## Search among films with (001) faces for a specified ionisation energy

For a set of 9 films with (001) faces, a candidate with an ionisation energy of 4.38 eV, within 0.20 eV, was sought. The calculations were performed with SIESTA and PBEsol, one candidate at a time. The atomic positions and cell parameters had been optimized with r2SCAN before these calculations were performed.

Below, the band gap known from earlier calculations is tabulated for each of the candidates.

| candidate | crystal structure | film | band gap (eV) |
|---|---|---|---|
| TaInO4(001) | P2/c | 7.8 Å | 2.52 |
| MgH2(001) | rutile | 9.0 Å | 3.26 |
| Ta2O5(001) | C2/c | 5.4 Å | 2.69 |
| Sc2AlN3(001) | I4/mmm | 6.5 Å | 0.65 |
| YWN3(001) | C2/c | 5.8 Å | 1.70 |
| Sr2PdO3(001) | Immm | 12.7 Å | 0.21 |
| Cu2S(001) | P4_32_12 | 7.8 Å | 1.10 |
| Y2HfO5(001) | Cmcm | 5.4 Å | 2.88 |
| AgReO4(001) | I4_1/a | 5.7 Å | 1.99 |

For films with (001) faces, earlier results indicate that the ionisation energy is mostly higher when the band gap is larger. This relation was applied in selecting the candidates. A value of 7.27 eV was obtained for the first candidate, Ta2O5(001). Since the value exceeded the target, Cu2S(001), with a smaller band gap of 1.10 eV, was calculated next, yielding 4.73 eV. A straight line through the last two results put the target at a band gap of about 0.88 eV. Of the candidates left, Sc2AlN3(001) came nearest, at 0.65 eV, and gave 2.80 eV. The search did not yield the wanted crystal. According to the rule followed and the results collected, its band gap should lie between 0.65 eV and 1.10 eV. No candidate that remains untried has a band gap in this interval. The closest result was obtained for Cu2S(001), for which 4.73 eV was computed.